**Selecting among crystals that contain aluminium by volume per atom**

This search covers 11 crystals that contain aluminium. The target volume per atom is 16.084 Å³, with a tolerance of 0.300 Å³. One candidate at a time is calculated with PBE, using VASP 6.6.1. The mean atomic mass of all candidates is already available. It is listed below.

| candidate | structure | mean atomic mass (u) |
|---|---|---|
| SrCaAl7Ge | P4mm | 39 |
| TiAl2 | Fddd | 34 |
| Sc2AlP3 | P-6m2 | 35 |
| TmMnAl3 | Pnma | 61 |
| ZrAl2 | Fddd | 48 |
| ScAl2Ga3N6 | Cm | 33 |
| Al4CuRu | P4/nmm | 45 |
| AlIn3P2N2 | Cm | 58 |
| Mn2Al6Cu3Re | C2/m | 54 |
| Al3PN4 | P3m1 | 21 |
| AlGa2B3P6 | Cm | 32 |

Among crystals that contain aluminium, a higher mean atomic mass mostly goes with a larger volume per atom. Earlier results show this. We use it to choose the next candidate.

1. The first crystal tried is ZrAl2. The result is 19.004 Å³.
2. Since the result is too high, the next candidate has a lower mean atomic mass. It is SrCaAl7Ge, whose mean atomic mass is 39 u. The calculation gives 21.710 Å³.
3. SrCaAl7Ge did not bring the value closer to the target. The rule of thumb fails in this case. So the mean atomic mass does not settle everything. We go on with the search. Since the result is too high, the next candidate has a lower mean atomic mass. It is AlGa2B3P6, whose mean atomic mass is 32 u. The calculation gives 16.115 Å³.

The result lies within the tolerance. So this is the crystal sought.